At which thickness of a film with (111) faces does Fe (bcc) have a maximum atomic spin moment of 2.771 μB, within 0.004 μB? Calculations with PBEsol in GPAW 26.7.0 provide the answer. The calculations can only be run at the following settings: 4, 5.6, 7.2 and 8.9 Å.

We start at 8.9 Å and obtain 2.678 μB. Since the first run, made at the end of the range, gave a value that was too low, every setting that could raise it lies on the same side. We take 5.6 Å next and find 2.711 μB. The direction is right, but the target has not been reached. The next run, at 4 Å, yields 2.768 μB. With this value inside the tolerance, the search is complete after three runs.